Finding the right share of S replaced by Se for a target maximum zone-centre vibration frequency of CdS (zinc blende)

Using Stillinger-Weber in LAMMPS, we search for the share of S replaced by Se that gives CdS (zinc blende) a maximum zone-centre vibration frequency of 358.07 cm⁻¹, within a tolerance of 5.00 cm⁻¹. Calculations can be done at 0, 25, 50, 75 and 100 % and at no other settings.

A first run at 25 % comes out at 372.87 cm⁻¹.
Too high so far. A second run at 50 %, to learn the direction, gives 368.13 cm⁻¹.
Closer, but short of the target, so the next run is at 100 %, a bit further. Result: 259.71 cm⁻¹.
The target now lies between the results at 50 % and 100 %, so we try 75 %, which lies in between. It gives 344.41 cm⁻¹.
Neither 50 % nor 75 % gives a result within the tolerance, although the target of 358.07 cm⁻¹ lies between them. Of the two, 50 % comes closest with 368.13 cm⁻¹. Drawing a straight line between the two results, we would reach the target at about 61 %.